Locating the pressure at which TiCu (P4/nmm) attains a given density

A series of PET-MAD-S 1.6 calculations in UPET was undertaken to establish the pressure at which the density of TiCu (P4/nmm) lies within 0.010 g/cm³ of 6.613 g/cm³. Calculations can be carried out only at the following settings: 0, 1.5, 3 and 6 GPa.

The initial run was made at 0 GPa and produced 6.543 g/cm³. Because pressure raises the density, a value that is too low indicates which side of the range to pursue. The run at 1.5 GPa was chosen on that basis and yields 6.619 g/cm³.

The search is therefore complete, having required two runs in total. If the runs are interpolated, 6.613 g/cm³ exactly is expected at approximately 1.38 GPa.